I ran SevenNet-l3i5+D3(BJ) in SevenNet to find the biaxial strain in the (0001) plane at which Al3P2N (P3m1) reaches a volume per atom of 16.42 Å³. The tolerance was 0.07 Å³. I can only run it at -3, -1.5, 0 and +1.5 %.

I started at 0 %. That gives 16.22 Å³.

Right now the value is too low. Since stretching a crystal usually gives it more volume, I moved to +1.5 %. The value there is 16.59 Å³. The target of 16.42 Å³ lies between the results for 0 % and +1.5 %. These two are neighbouring settings. Neither result is within the tolerance. The closer one is +1.5 %, with 16.59 Å³. A straight line between the two results would reach the target at about +0.8 %.